The task is to find, among 13 crystals that contain oxygen, one with a density of 5.5 g/cm³, within 0.2 g/cm³. Candidates are calculated one by one with PBEsol in VASP.

Known beforehand: the mean atomic mass of every candidate.

```
candidate	structure	mean atomic mass (u)
CdGeH2O4	Pm	31
Si3CO8	P3m1	19
La2MoO6	I-42m	52
Na2TlAgO2	I4mm	65
Ce2HfO6	I4/mmm	62
TaGaCu4O8	I-4m2	45
Hf2Pb4Sb2O13	Imm2	78
HfNb2VO8	Pmmm	45
GeO2	C2	35
Zn4SiGeO8	I-4	35
Ta3VO10	Amm2	54
Cu2SeSO8	Amm2	31
Mg14CoCuO16	P4/mmm	22
```

For crystals that contain oxygen, a higher mean atomic mass mostly goes with a higher density. We use this to pick the next candidate. Start with Ce2HfO6. Result: 8.4 g/cm³. The result is above the target. So the next pick is GeO2, with a lower mean atomic mass of 35 u. It gives 3.0 g/cm³. Too low. Next comes a crystal with a higher mean atomic mass, La2MoO6 (52 u). Result: 5.4 g/cm³. The result is within the tolerance. The search ends with this crystal.